To see where the band gap of CdTe (wurtzite) comes to 1.15 eV within 0.03 eV, I varied the thickness of a film with (10-10) faces and calculated each case with LDA in VASP. All structures had been relaxed with PBEsol first, and I used them as they were. Any run I do has to be at one of 4, 7.9, 11.9 and 15.9 Å, as no other settings are possible.

At 15.9 Å, the first result was 1.05 eV. The value from my first run was too low, and that run had used the last setting available in that direction. That left one side only, so I tried 7.9 Å and got 1.32 eV. The target lies between the results at 7.9 Å and 15.9 Å, so I tried 11.9 Å, which is between them. It gave 1.17 eV. Close enough to the target, so I stopped here.